**Choosing the pressure to tune the lattice parameter a of CsLuBr2Cl2 (R3m)**

Using VASP 6.6.1 and r2SCAN, we sought the pressure at which the lattice parameter a of CsLuBr2Cl2 (R3m) comes to 5.0379 Å, with a tolerance of 0.0050 Å. The possible settings are 0, 0.5, 1, 1.5 and 2 GPa, and no others.

A first calculation at 1.5 GPa yields 5.0062 Å.

With the value too low and given that pressure usually shortens the lattice parameters, the search continues at 1 GPa: 5.0277 Å.

Still short of the target after the last step, we go further to 0 GPa, which yields 5.0793 Å.

The results at 0 GPa and 1 GPa enclose the target. At 0.5 GPa, between them, we get 5.0521 Å.

The search ends without a match. The target, 5.0379 Å, lies between the results for the neighbouring settings 0.5 GPa and 1 GPa, yet both miss it by more than the tolerance. 1 GPa comes closest, at 5.0277 Å. Linear interpolation puts the target near 0.79 GPa.